### Finding the biaxial strain in the (0001) plane at which HfMoN2 (P-6m2) reaches a chosen density of states near the Fermi level

We want to know the biaxial strain in the (0001) plane for which the density of states near the Fermi level of HfMoN2 (P-6m2) comes to 0.588 states/eV per atom within 0.004 states/eV per atom. Calculations with BLYP, carried out in SIESTA, will tell us. The crystal structures used here had been relaxed beforehand with PBE. The calculations in this exercise can only be run at the following settings: -2, -1, 0, +1 and +2 %.

As a starting point we take 0 %, and the result is 0.653 states/eV per atom. The value lies above the target. Since one run does not show the direction, we try -1 % next, which gives 0.631 states/eV per atom. If we draw a straight line through the two most recent results, it meets the target near -3.0 %. We therefore run at -2 %, the closest setting we can use, and get 0.588 states/eV per atom. That is close enough to the target of 0.588 states/eV per atom, and the search stops after three runs.